# Band gap of K3LiO2 (Pn-3m) as a function of pressure

The question addressed here is at which pressure the band gap of K3LiO2 (Pn-3m) comes to 3.0 eV, allowing a deviation of 0.1 eV. Calculations with HSE06, run in VASP 6.6.1, are used to answer it. The calculations start from crystal structures that had previously been relaxed with r2SCAN. The settings available for runs are 0, 4, 8, 12 and 16 GPa, and each run uses exactly one of them.

A first calculation at 4 GPa returns 3.2 eV. The result is too high, but one run cannot show which way the setting should change, so the next calculation is done at 8 GPa. It gives 3.5 eV. From a straight line through the previous two points, the target should lie at about 1.3 GPa. The run at 0 GPa, the closest setting available, returns 3.0 eV. The result falls within the tolerance around the target 3.0 eV, which ended the search after three runs.